At which shear strain between [001] and [010] does the mean nearest-neighbour distance of MgAlSe2I (P2/m) reach 2.5701 Å, within 0.0020 Å? Calculations with PBE+D3(BJ) in GPAW answer this. We are restricted to runs at 0, +1.8, +3.6 and +5.4 %.

The first run, at 0 %, gives 2.5954 Å. Next comes +3.6 %, which gives 2.5707 Å. It is chosen because the first run, made at the extreme setting, gave a value that was too high, so only settings on the opposite side are left to try. Since this value lies within the tolerance, no further run is needed.